Pressure as a means of setting the electronic permittivity of GeN2 (Pa-3)

For GeN2 (Pa-3), the question is which pressure brings the electronic permittivity to 6.690, within 0.020. This is answered by calculations with AM05 in VASP 6.6.1. The crystal structures had been relaxed with r2SCAN before these calculations. Runs are limited to 0, 5, 10, 15 and 20 GPa, and no intermediate settings are available.

At 20 GPa, the starting point, the result is 6.628. At the extreme setting used first, the value was too low. Settings on one side are therefore the only ones left, and 10 GPa was tried next. It gave 6.858. The last two results define a straight line that meets the target at about 17.3 GPa. At 15 GPa, the nearest setting available, the value is 6.735. Between the neighbouring settings 15 GPa and 20 GPa the result passes the target of 6.690, but neither of them falls within the tolerance. Of the two, 15 GPa comes closest, with 6.735. Interpolating linearly, the target would be reached at about 17.1 GPa.

The runs described above are listed in the table below in the order in which they were carried out.

```
pressure (GPa)  electronic relative permittivity
20                                         6.628
10                                         6.858
15                                         6.735
```